### Searching crystals of space group C2/m that contain sulfur for a target transverse speed of sound

Among 13 crystals of space group C2/m that contain sulfur, we are looking for a transverse speed of sound of 2.70 km/s, within 0.06 km/s, calculating one candidate after another with MACE-MPA-0 in MACE.

Here is the mean nearest-neighbour distance of every candidate, as found in earlier calculations.

```
candidate     mean nearest-neighbour distance (Å)
MnFeS2O8                                   1.5894
Na2LaLuS4                                  2.7871
Mg4ZnS5                                    2.5853
Pb6Se5S                                    3.0643
Ca4CSI2                                    2.7657
Li5TaS5                                    2.4501
LaLuTl2S4                                  2.8391
Li2ScSbS4                                  2.6369
K2LaLuS4                                   2.8672
Cs8TeSeS2                                  3.6056
Rb2LaLuS4                                  2.9038
Mg2Zn2SiGeS8                               2.3761
ZnTl2SiS4                                  2.5053
```

Earlier results for crystals of space group C2/m that contain sulfur show that those with a larger mean nearest-neighbour distance mostly have a lower transverse speed of sound. We use this to guide the choice. The search opens with ZnTl2SiS4. Its transverse speed of sound is 1.55 km/s. The value is too low, so we went for MnFeS2O8, which has a smaller mean nearest-neighbour distance of 1.5894 Å. It gives 2.97 km/s. That is too high, so we moved to a crystal with a larger mean nearest-neighbour distance: Mg2Zn2SiGeS8, at 2.3761 Å. It gives 2.68 km/s. This is the one we were looking for, found after three runs.